The question here is which share of Cl replaced by I gives BiSCl (Pnma) a lattice parameter a of 7.68 Å, within 0.04 Å. We calculate the lattice parameter a with SevenNet-0+D3(BJ), using SevenNet. The calculations are possible at 0, 25, 50, 75 and 100 % and at no other setting.

At 25 %, our first run yields 8.02 Å. We are above the target but cannot yet tell which way to go, so we run at 75 % as well. This gives 8.32 Å. The last step goes in the wrong direction, so we try 0 %, on the other side. This gives 7.70 Å. Since the value is within the tolerance, the search ends.